### Screening crystals that contain nickel for a target volume per atom

Which of 16 crystals that contain nickel has a volume per atom of 15.5 Å³, within 0.4 Å³? To find out, we calculate the volume per atom for one candidate after another with PBE in VASP.

Below, each candidate is shown with its mean atomic mass, known beforehand.

| candidate | structure | mean atomic mass (u) |
|---|---|---|
| Co2Ni2Si3Ge | Pm | 49 |
| Er3Ni3Sb4 | I-43d | 116 |
| In2Ni2Bi | P3m1 | 111 |
| Tm2Ni12As7 | P-6 | 75 |
| Mn4Fe3Co4Ni4Cu | I4mm | 58 |
| V3Ni3Sb4 | I-4 | 82 |
| Nb4Ni3P8 | P-4m2 | 53 |
| FeNiSn2 | P6/mmm | 88 |
| MgNi2AgGe2 | Pmn2_1 | 66 |
| Ho4Ni13B4 | Cmmm | 70 |
| NiO | P4_2/mmc | 37 |
| AlNiPt | P3m1 | 94 |
| V2NiSnO8 | C2/m | 34 |
| InNi3Sn3 | Cm | 92 |
| Dy3NiSi2 | Pnma | 100 |
| Dy3Ni4P4 | Pmmm | 77 |

Among crystals that contain nickel, a higher mean atomic mass has mostly gone together with a larger volume per atom in earlier results. We use this to choose the next candidate.

1. For Mn4Fe3Co4Ni4Cu, the first candidate, the calculation yields 11.8 Å³.
2. Below target. A candidate with a higher mean atomic mass is taken: FeNiSn2, mean atomic mass = 88 u, giving 17.8 Å³.
3. That is too high, so a crystal with a lower mean atomic mass is next: Ho4Ni13B4, whose mean atomic mass is 70 u. It gives 13.3 Å³.
4. The linear estimate from the last two results is a mean atomic mass of about 79 u, so we take Dy3Ni4P4, whose mean atomic mass of 77 u is nearest among those left. It gives 15.5 Å³.

That matches the target of 15.5 Å³ closely enough, and this crystal is the one the search was after.